We look for a crystal with an ionisation energy of 4.95 eV, give or take 0.09 eV, among 11 films with (11-20) faces. Each candidate is calculated in turn with LDA in GPAW 26.7.0. Structural relaxation was done beforehand with PBE.

We start from results that are already available. Earlier calculations give the following values of band gap for the candidates.

| candidate | crystal structure | film | band gap (eV) |
|---|---|---|---|
| CdPbTeSe(11-20) | R3m | 4.4 Å | 1.942 |
| ZnHg2SeS2(11-20) | P3m1 | 6.2 Å | 1.082 |
| Li2WGeO6(11-20) | R-3 | 10.1 Å | 2.061 |
| AlGaAsN(11-20) | P3m1 | 5.3 Å | 0.750 |
| SiGe4Sn(11-20) | P3m1 | 4.1 Å, H-capped | 1.726 |
| GaInSb2(11-20) | R3m | 6.8 Å | 0.181 |
| InAlN2(11-20) | R3m | 10.0 Å | 0.796 |
| RbLaCl4(11-20) | R-3m | 10.2 Å | 3.845 |
| Ga3SbAs2(11-20) | P3m1 | 10.4 Å | 0.597 |
| CdHgS2(11-20) | – | 8 Å, S at the surface | 1.042 |
| LiNbO2(11-20) | P6_3/mmc | 7.3 Å | 0.341 |

Among films with (11-20) faces, a larger band gap mostly goes with a higher ionisation energy, according to earlier results. This guided which candidate to try next.

For GaInSb2(11-20), the first candidate, the calculated ionisation energy is 4.72 eV. The last result falls short, so we go to LiNbO2(11-20), where the band gap is larger (0.341 eV). The calculation gives 3.37 eV. LiNbO2(11-20) did not behave as the rule of thumb predicts, so the band gap is not all that counts. The search continues from here. To bring the value up, we take CdPbTeSe(11-20), which has a larger band gap (1.942 eV). This gives 5.36 eV. A straight-line estimate through the latest two results gives a band gap of about 1.612 eV. Of the candidates not yet calculated, SiGe4Sn(11-20) lies nearest, at 1.726 eV, and yields 4.99 eV. This is the crystal we were looking for, so the search ends here.